**Thickness of a film with (11-20) faces required for a given mean nearest-neighbour distance of LiCl (wurtzite)**

Target: mean nearest-neighbour distance of LiCl (wurtzite) equal to 2.3163 Å ± 0.0010 Å, varying the thickness of a film with (11-20) faces. Method: PET-MAD-S 1.6, run in UPET 0.3.1. Calculations are available only at the following settings: 5.9, 7.9, 9.8 and 11.8 Å.

Starting at 5.9 Å, the result is 2.2979 Å.

With 9.8 Å, the next run gives 2.3163 Å. This setting was chosen because the first run, made at the outermost available setting, gave a value below the target, which leaves settings on one side only.

The deviation from 2.3163 Å is within the tolerance. The search is complete after two runs.